# Finding the share of Sc replaced by Al that gives Sc5GaN6 (C2/m) the wanted lattice parameter c

The question here is at which share of Sc replaced by Al the lattice parameter c of Sc5GaN6 (C2/m) reaches 5.46 Å, within 0.02 Å. I answer it with calculations using PBEsol in VASP 6.6.1. The calculations can be set up at 0, 20, 60, 80 and 100 %, and at no other settings.

At 20 % the result is 5.36 Å. Too low so far. Since a single run gives no direction, a second one follows at 80 %, with 5.09 Å. The direction was wrong. On the other side, at 0 %, the value is 5.45 Å. The result is within the tolerance, so no further runs are needed. The search took three runs in total.